We search among 10 crystals of space group R3m for one with a band gap of 1.714 eV within 0.070 eV, computing one candidate after the other with r2SCAN+D3(BJ) in VASP 6.6.1. Before these calculations, r2SCAN relaxes the crystal structures.

The table below lists the known mean atomic mass of each candidate.

```
candidate   mean atomic mass (u)
Zn2Cd2SeS3                    66
InSiP                         58
GePb2C                       125
MgHgSe2                       96
GaAl3As4                      56
InBAs2                        69
BiSbTe3                      143
InGaZnO4                      45
Ga2SbP                        73
InBP2                         47
```

We let earlier results guide the choice: for crystals of space group R3m, the band gap is mostly smaller where the mean atomic mass is higher.

1. We start with BiSbTe3, which gives 0.000 eV.
2. We need a lower mean atomic mass and take InSiP, with 58 u. It returns 1.133 eV.
3. Too low, so we turn to a lower mean atomic mass and pick InGaZnO4 (45 u). The result is 1.720 eV.

This meets the target 1.714 eV, so this crystal is the one we look for. The search ends after three runs.